The thickness of a film with (11-20) faces at which ZnS (P6_3mc) reaches the wanted electron affinity

You wanted to know what thickness of a film with (11-20) faces brings the electron affinity of ZnS (P6_3mc) to 2.6 eV, give or take 0.1 eV. I ran RPBE calculations in SIESTA 5.4.2 to find out. Bear in mind that the structures were relaxed with a different method, PBE, before these runs. Bear in mind that the only settings available for runs are 3.8, 5.8, 7.7 and 9.6 Å.

At 9.6 Å, the starting point, the result was 3.2 eV. The first run used a setting at one end of the range, and its result was too high. That leaves only the settings on one side, so I tried 7.7 Å next, which gave 3.1 eV. The change was in the right direction, only too small. The next run, further on at 3.8 Å, gave 2.6 eV. That falls within the tolerance, so no further runs were needed.